**Tuning the density of Zn2Fe3Ni5 (P4/mmm) by biaxial strain in the (001) plane**

At which biaxial strain in the (001) plane does the density of Zn2Fe3Ni5 (P4/mmm) reach 8.61 g/cm³, within 0.01 g/cm³? This was determined by PET-OMat-S calculations in UPET. Calculations are available only at -1.5, -0.75, 0, +0.75 and +1.5 %.

A first calculation at 0 % gives a value of 8.50 g/cm³. The result up to this point is too low. Given that stretching a crystal usually lowers its density, the setting -1.5 % is taken next, and it gives 8.61 g/cm³. The tolerance is satisfied with this run, which concludes the search after two runs.